The target is a bulk modulus of 139.56 GPa, within 7.00 GPa. There are 10 crystals of space group Pm-3m that contain carbon to choose from. Each is calculated in turn with MACE-MPA-0 in MACE 0.3.16. We start from known values of the volume per atom. Earlier calculations give them for all candidates, as listed below.

```
candidate  volume per atom (Å³)
TiNb3C4                    11.1
Fe4C                       10.7
Cu3HgC                     12.8
Sc4C3N                     12.6
Mn3InC                     12.7
Zr3TaC4                    12.6
Hf3WC4                     11.9
Ti3AuC                     14.3
Hf3TiC4                    12.1
CaNi3C                     12.4
```

Earlier results for crystals of space group Pm-3m that contain carbon show a trend. Those with a larger volume per atom mostly have a lower bulk modulus. We use this to guide the choice.

The first candidate is Fe4C. Its bulk modulus comes out at 231.34 GPa. The result is above the target. The next choice is Hf3WC4, with a larger volume per atom of 11.9 Å³. It gives 314.64 GPa. Against the rule of thumb, Hf3WC4 gives a value further from the target. The volume per atom does not tell the whole story. We continue. Since the value is too high, we move to a larger volume per atom. The candidate is Cu3HgC (12.8 Å³), which gives 117.52 GPa. A linear estimate from the last two results gives a volume per atom of about 12.7 Å³. The closest remaining candidate is Mn3InC, at 12.7 Å³. It gives 141.02 GPa. This crystal meets the target. The search took four runs.